One candidate at a time, SevenNet-l3i5 calculations in SevenNet 0.13.0 give the lattice parameter a of 9 crystals with the fluorite structure, until one reaches 4.83 Å within 0.06 Å. Known values of the mean atomic mass for the candidates:

| candidate | mean atomic mass (u) |
|---|---|
| ZrS2 | 51.78 |
| ZrH2 | 31.08 |
| TiO2 | 26.62 |
| TiH2 | 16.63 |
| RuSi2 | 52.41 |
| ZrO2 | 41.07 |
| TiF2 | 28.62 |
| ZrSe2 | 83.06 |
| TiCl2 | 39.59 |

The choice is guided by earlier results for crystals with the fluorite structure: where the mean atomic mass is higher, the lattice parameter a is mostly larger as well. The first candidate is TiF2, with a lattice parameter a of 5.19 Å. Too high, so we move to a lower mean atomic mass: TiH2, with 16.63 u, gives 4.42 Å. By a straight line through the two latest results, the target lies near a mean atomic mass of 23.01 u. TiO2, at 26.62 u, is nearest and gives 4.84 Å. This crystal satisfies the target within tolerance and is the one sought.